**Finding the biaxial strain in the (001) plane that gives Al2NiCu (P4/mmm) a chosen volume per atom**

At which biaxial strain in the (001) plane does the volume per atom of Al2NiCu (P4/mmm) reach 13.116 Å³, within 0.020 Å³? Calculations with PBE in VASP 6.6.1 answer this. Calculations are available only at the following settings: 0, +1.5, +3 and +4.5 %.

At 0 %, the first calculation gives 12.681 Å³. The value so far is too low. Since stretching a crystal usually gives it more volume, the next setting should lie on the side this indicates, so we try +1.5 %. It gives 12.808 Å³. A straight line through the last two runs reaches the target at about +5.1 %. The nearest available setting is +4.5 %, which gives 13.120 Å³. This lies close enough to the target, and we stop here.